We searched for the strain along [010] under uniaxial stress at which NbVO4 (Pmma) had a transverse strain of -0.5 %, allowing a deviation of 0.1 %. All runs used PBE in the unnamed code. We restricted ourselves to -3, -1.5, +1.5 and +3 %, because no calculations could be carried out at any other setting.

As a starting point we chose -3 %. The result was 1.2 %.
We were too high at this stage. Since a crystal that is stretched in one direction usually shrinks across it, we moved to -1.5 %, on the side that should correct this. That run gave 0.6 %.
Using a linear estimate from the last two runs, we expected the target at about +1.3 %. The run at +1.5 %, the nearest available setting, gave -0.5 %.
That was close enough, and the search ended here.

The following table summarizes each run described above, from the first to the last.

\begin{tabular}{lr}
\hline
strain (\%) & transverse strain (\%) \\
\hline
-3 & 1.2 \\
-1.5 & 0.6 \\
1.5 & -0.5 \\
\hline
\end{tabular}